## The biaxial strain in the (001) plane at which Ga4As2PN (I-4) reaches a target minimum direct gap

We determine the biaxial strain in the (001) plane for which the minimum direct gap of Ga4As2PN (I-4) equals 0.61 eV within 0.01 eV, and we do so by running PBE calculations in GPAW. The calculations use crystal structures that we relax beforehand with PBEsol. Only the settings -1, 0, +1 and +2 % are open to us for calculations.

We start at 0 % and obtain 0.52 eV. We are below the target but cannot yet tell which way to go, so we run at -1 % as well. This gives 0.61 eV. This lies within the tolerance of the target, so the search ends after two runs.